# Sb2Te3 (R-3m): mean nearest-neighbour distance against strain along [1-100] under uniaxial stress

The task is to find the strain along [1-100] under uniaxial stress for which the mean nearest-neighbour distance of Sb2Te3 (R-3m) equals 3.0987 Å, allowing 0.0004 Å. Runs are done with rVV10 in the unnamed plane-wave code. Possible settings for the runs: -1.6, -0.8, 0, +0.8 and +1.6 % only.

Began at -0.8 % and got 3.0916 Å. +0.8 % next, because the value is too low and stretching a crystal usually moves its atoms apart. Result: 3.0998 Å. The results at -0.8 % and +0.8 % fall either side of the target. A run at 0 %, between them, comes out at 3.0988 Å. Inside the tolerance, so search finished. Total: three runs.